## Controlling the minimum direct gap of Al4Ga2As3P3 (Pm) through the biaxial strain in the (001) plane

The question is at which biaxial strain in the (001) plane the minimum direct gap of Al4Ga2As3P3 (Pm) reaches 1.263 eV, within 0.007 eV. Calculations with PBEsol+D3(BJ) in SIESTA provide the answer. Before the calculations, the structures were relaxed with r2SCAN. Only the settings -1.5, -1, -0.5 and 0 % can be examined, as the runs are restricted to these values.

The first calculation, at 0 %, gives 1.352 eV. With the first run placed at one end of the range of settings and its result too high, the remaining candidates all lay on one side, and the following run, at −0.5 %, gave 1.315 eV. A linear estimate based on the two most recent runs places the target near −1.20 %, so the next calculation is made at −1 %, the closest available setting. It yields 1.268 eV. That result falls within the tolerance, which brought the search to an end.

The following table gathers all of the runs described above, arranged in the order in which they were made.

<table>
<tr><th>strain (%)</th><th>minimum direct gap (eV)</th></tr>
<tr><td>0</td><td>1.352</td></tr>
<tr><td>−0.5</td><td>1.315</td></tr>
<tr><td>−1</td><td>1.268</td></tr>
</table>